A target longitudinal speed of sound among crystals of space group R-3m

Calculations with PBEsol in Quantum ESPRESSO 7.5 are made, candidate by candidate, to find which of 10 crystals of space group R-3m reaches a longitudinal speed of sound of 3.64 km/s within 0.20 km/s.

The volume per atom of each candidate is known from earlier calculations and is listed below.

```
candidate  volume per atom (Å³)
ZrHf2B6                     9.9
Zr2AlB6                     9.6
LiYTe2                     27.4
MgGeO2                     11.3
RbYO2                      16.7
Ca2BrN                     19.8
AgHF2                      13.9
GaAuO2                     12.0
NaYS2                      22.1
Ba2CuIO2                   27.1
```

For crystals of space group R-3m, earlier results indicate that the longitudinal speed of sound is mostly lower where the volume per atom is larger. Candidates are chosen accordingly.

Calculation of the first candidate, Ca2BrN, yields 5.57 km/s. As the last value lies above the target, Ba2CuIO2, with a larger volume per atom of 27.1 Å³, follows. It yields 3.53 km/s. This result is close enough to 3.64 km/s, and the crystal is taken as the one sought. In total, two runs were made.